Matching a wanted effective electron mass within a set of crystals of four elements

Which of these 11 crystals of four elements has an effective electron mass of 1.64 mₑ, within 0.05 mₑ? To find out, we calculate the effective electron mass candidate by candidate, with GLLB-SC in GPAW. All structures had first been relaxed with PBEsol, and the calculations were then done on those structures.

The following table gives the minimum direct gap for each candidate, as obtained in earlier calculations.

| candidate | minimum direct gap (eV) |
|---|---|
| ScAl2BiO6 (I-42m) | 4.908 |
| CaHfAl2O6 (Imm2) | 7.159 |
| BeCd2HgS4 (Pmm2) | 2.075 |
| LiInPI (R3m) | 1.896 |
| K2CaC2O6 (R-3m) | 8.033 |
| Al2GaInO6 (R3) | 5.483 |
| Zn2Sn2AsP3 (C2) | 1.285 |
| LiNbZnO4 (P4_122) | 5.372 |
| MgCdHgTe3 (P3m1) | 0.901 |
| ZnCd3Se3S (Cm) | 1.584 |
| Si4GePbN8 (F-43m) | 3.155 |

Earlier results for crystals of four elements show that those with a larger minimum direct gap mostly have a larger effective electron mass. We use this to guide the choice of candidates. We begin with Al2GaInO6, which gives 0.36 mₑ. The result is below the target. We therefore choose a candidate with a larger minimum direct gap, namely K2CaC2O6 at 8.033 eV, and obtain 1.66 mₑ. The result lies within the tolerance, which makes this the crystal sought. No further candidates need to be checked.